This page follows a search among 9 crystals of three elements for a maximum zone-centre phonon frequency without LO shift of 374 cm⁻¹, within 20 cm⁻¹. Each candidate gets its own GFN1-xTB calculation in tblite. For each candidate we already know the mean atomic mass, as listed below.

```
candidate  structure  mean atomic mass (u)
Al5As2P3          Cm                 37.77
B3P2N           P3m1                 18.06
AlIn4P5        I-4m2                 64.11
Si2Ge3Sn        Imm2                 65.46
B4P3N            R3m                 18.77
In4SbP3          R3m                 84.25
HfSi3C4         Amm2                 38.85
HfTi6C7         R-3m                 39.27
AlGa4As5        Imm2                 68.05
```

We choose candidates using a trend from earlier results for crystals of three elements: where the mean atomic mass is higher, the maximum zone-centre phonon frequency without LO shift is mostly lower. First comes HfSi3C4, with a result of 768 cm⁻¹. The result is too high. Next comes AlGa4As5, whose mean atomic mass is higher at 68.05 u, and it yields 325 cm⁻¹. From the last two points, a straight line gave about 64.82 u for the mean atomic mass at the target. Si2Ge3Sn, with 65.46 u, was nearest among those left and gave 351 cm⁻¹. The value falls short, and AlIn4P5 (mean atomic mass 64.11 u, which is lower) comes next, giving 366 cm⁻¹. That makes this crystal the one we want, and we stop here.